We looked for a crystal with a gap between filled and empty levels of 0.641 eV, within 0.030 eV, among 10 nitrogen-doped crystals. Each candidate was calculated in turn with PBEsol in the unnamed plane-wave code.

Values of the change in volume per atom, known for each candidate from earlier work, are given in the table below.

| candidate | crystal structure | defect | change in volume (%) |
|---|---|---|---|
| Ba2LaRuO6 | R-3 | N-doped, cell of 30 atoms | 0.3 |
| SnTe | rock salt | N-doped, cell of 32 atoms | -1.5 |
| AlIn5As2P4 | Cm | N-doped, cell of 36 atoms | -2.9 |
| CdSO4 | Pmn2_1 | N-doped, cell of 24 atoms | 0.3 |
| InCu7O4 | C2/m | N-doped, cell of 24 atoms | -2.0 |
| MoO3 | P2_1/c | N-doped, cell of 32 atoms | 0.9 |
| LiNbO3 | R-3 | N-doped, cell of 40 atoms | 0.4 |
| HfSiC2 | Cm | N-doped, cell of 32 atoms | -2.0 |
| InAgSe2O8 | C2/m | N-doped, cell of 48 atoms | -0.7 |
| KSrCO3F | P-6m2 | N-doped, cell of 42 atoms | 0.6 |

Previous results had indicated that, among nitrogen-doped crystals, a larger change in volume per atom usually meant a larger gap between filled and empty levels, and candidates were chosen with this in view.

The first crystal calculated was N-doped InCu7O4. Its gap between filled and empty levels came out at 0.000 eV. Since the result was too low, the search moved to N-doped Ba2LaRuO6, a crystal with a larger change in volume per atom of 0.3 %. Its value was 0.016 eV. The value lay below the target. The next candidate therefore had a larger change in volume per atom: N-doped KSrCO3F, with 0.6 %, which gave 1.163 eV. A linear estimate from the last two results placed the target near a change in volume per atom of 0.5 %. The closest remaining candidate was N-doped LiNbO3, with 0.4 %, which gave 0.640 eV. The crystal examined last was accordingly the one being looked for.